The density of ZrO2 (fluorite) should come to 6.465 g/cm³, within 0.010 g/cm³. I searched for the pressure that does this, using PBEsol in SIESTA 5.4.2. The calculations can only be done at 0, 3, 6 and 9 GPa, so those are the values to pick from.

The starting point was 0 GPa, which gave 6.261 g/cm³. So far the value is too low. Since pressure raises the density, the next setting should be 3 GPa. It gives 6.332 g/cm³. A straight line through the two latest results hits the target near 8.6 GPa. The nearest setting is 9 GPa, and there the result was 6.462 g/cm³. This lies within the tolerance of the target. The search took three runs.

The table below lists every run in order.

```
pressure (GPa)	density (g/cm³)
0	6.261
3	6.332
9	6.462
```